This search looked for the share of Sb replaced by Bi that gave InSb (zinc blende) a density of 7.23 g/cm³, within 0.07 g/cm³. The density was calculated with LDA, using VASP 6.6.1. For this question, the available settings were 0, 25, 50, 75 and 100 %, and each run used one of these values.

At 75 %, the first calculation gave 6.94 g/cm³. The value was below the target. Since one run could not show the direction, a second run was made at 50 %, which gave 6.59 g/cm³. A linear estimate from the last two runs put the target at about 96 %. The closest setting available was 100 %, and the run there gave 7.27 g/cm³. This result was close enough to the target of 7.23 g/cm³, and the search was stopped after three runs.